Using PBEsol in SIESTA, we calculate the maximum zone-centre phonon frequency without LO shift of 11 crystals of space group R-3 one by one until a value of 268.3 cm⁻¹, within 20.0 cm⁻¹, turns up. Earlier calculations give the following values of volume per atom for the candidates:

| candidate | volume per atom (Å³) |
|---|---|
| MgSiO3 | 9.0 |
| MgNi4S6 | 14.3 |
| ScGaBi2O6 | 12.7 |
| ScAlBi2O6 | 12.1 |
| La2MgHfO6 | 12.9 |
| Na2TaNbO6 | 11.9 |
| Sr2ScTaO6 | 13.0 |
| CoNiSe3 | 16.9 |
| ScInBi2O6 | 14.4 |
| Sr2LaTaO6 | 15.1 |
| TaNbAg2O6 | 11.9 |

The choice is guided by earlier results for crystals of space group R-3, where a larger volume per atom mostly went along with a lower maximum zone-centre phonon frequency without LO shift. The first candidate is ScAlBi2O6, with a maximum zone-centre phonon frequency without LO shift of 696.8 cm⁻¹. The last value is too high. A larger volume per atom points to CoNiSe3, at 16.9 Å³, which gives 261.7 cm⁻¹. This is the crystal we were looking for, so the search ends here.